# Picking from crystals with the Heusler structure by density

I look for a density of 8.7 g/cm³, within 0.2 g/cm³, among 8 crystals with the Heusler structure. The calculations are done with LDA in VASP, one crystal at a time. The following table gives the mean atomic mass of the candidates, which is known beforehand.

```
candidate  mean atomic mass (u)
Ni2CuSn                   74.91
Ni2AgSn                   85.99
LiAlCu2                   40.25
LiIr2Si                  104.87
TaAlOs2                  147.10
TiAlRu2                   69.25
Ni2AuSn                  108.27
AlFe2Re                   81.22
```

Earlier results tell me that, for crystals with the Heusler structure, the density mostly follows the mean atomic mass. This guides which candidate I try next.

The first candidate is LiIr2Si. It gives 14.7 g/cm³. The result is too high. The next candidate should have a lower mean atomic mass, so I take LiAlCu2, with 40.25 u, and obtain 5.6 g/cm³. A straight line through the last two results puts the target at a mean atomic mass of about 62.26 u. Of the crystals left, TiAlRu2 comes nearest, at 69.25 u, and it gives 8.6 g/cm³. That meets the target 8.7 g/cm³ within the tolerance, so the search ends with this crystal.